Aim: find the thickness of a film with (11-20) faces at which InTlS2 (P6_3/mmc) has an electron affinity of 4.22 eV (tolerance 0.01 eV). Method: LDA, run in SIESTA. Before these runs the structures were relaxed with a different method, PBEsol. Calculations are limited to the settings 3.8, 5.7, 7.7 and 9.6 Å.

Starting at 3.8 Å gives 3.96 eV. A value below the target at the end of the range leaves only one direction open. The run with 5.7 Å comes next and gives 3.98 eV.

Not there yet, though the trend is right. The run at 7.7 Å gives 4.18 eV. The change was in the right direction but too small. Continued to 9.6 Å, which gives 4.22 eV. That meets the target of 4.22 eV within tolerance. No further runs needed.